This search covers 9 crystals of space group F-43m. The goal is a band gap of 3.066 eV, within 0.200 eV. Candidates are calculated one at a time with HSE03 in VASP. Structure relaxation was done separately, with r2SCAN.

For all candidates, the mean atomic mass is known in advance. It is listed below.

| candidate | mean atomic mass (u) |
|---|---|
| HgSO4 | 49.44 |
| MgAl4CdS8 | 35.79 |
| BeSO4 | 17.51 |
| HfTlIrRu | 169.04 |
| BaCaCoWO6 | 51.62 |
| HfAlIrRu | 124.69 |
| KLaHfTiO6 | 50.04 |
| ZnSO4 | 26.91 |
| Li2AgBi | 82.68 |

Earlier data on crystals of space group F-43m help here. In these, the band gap is mostly smaller where the mean atomic mass is higher. This tells us which candidate to try.

The first candidate is KLaHfTiO6. Its band gap comes out as 3.579 eV.

The result is above the target. The next candidate should have a higher mean atomic mass. We take Li2AgBi, whose mean atomic mass is 82.68 u. It gives 0.000 eV.

Draw a straight line through the last two points. It meets the target at a mean atomic mass of about 54.72 u. We take BaCaCoWO6, with 51.62 u, which gives 0.000 eV.

Look at the range of mean atomic mass that the search points to. It runs from 50.04 u to 51.62 u. This range follows from the results so far and from the rule that guided the search. None of the remaining candidates lies in it. Of all crystals tried in the three runs, KLaHfTiO6 came nearest, at 3.579 eV. So the search ends without finding the wanted crystal.